We look among 10 crystals that contain sodium for a maximum zone-centre phonon frequency without LO shift of 870.2 cm⁻¹ within 30.0 cm⁻¹, calculating one candidate after another with PBE in the unnamed plane-wave code. From earlier calculations, the candidates have the following volumes per atom.

| candidate | structure | volume per atom (Å³) |
|---|---|---|
| NaLaZr2O6 | P4/mmm | 14.1 |
| Na3AuI4 | R-3m | 33.0 |
| NaHg2 | P6/mmm | 25.8 |
| Na4Mg2CS2 | P4/mmm | 20.7 |
| NaIn | Fd-3m | 26.0 |
| BaNaLaTeO6 | F-43m | 14.1 |
| Cs3Na2Br5 | I4/mmm | 42.8 |
| Cs2NaMoF6 | Fm-3m | 18.2 |
| Na2TiMoO6 | P4/mmm | 11.7 |
| Na2TaAsO6 | R-3 | 10.9 |

Guide: for crystals that contain sodium, earlier results show a lower maximum zone-centre phonon frequency without LO shift mostly where the volume per atom is larger. Start with Na2TiMoO6: 770.4 cm⁻¹. Too low. Next is Na2TaAsO6, whose volume per atom is smaller (10.9 Å³). Result: 872.9 cm⁻¹. So this crystal is the one sought.